## Finding the pressure that gives YbWSnO6 (P4mm) the wanted lattice parameter c

Question: at which pressure does YbWSnO6 (P4mm) reach a lattice parameter c of 7.91 Å, to within 0.01 Å? The answer comes from PBEsol calculations run in VASP 6.6.1. The available runs cover 0, 3, 6 and 9 GPa, and nothing in between or beyond.

The first run, at 0 GPa, gives 8.02 Å. So far the result is too high. We know that pressure usually shortens the lattice parameters, so the search moves to 3 GPa. That run gives 7.96 Å. From the last two runs, a linear estimate gives roughly 5.5 GPa. The next run is at 6 GPa, the nearest available, and gives 7.92 Å. It is within the tolerance, so the search is done after three runs.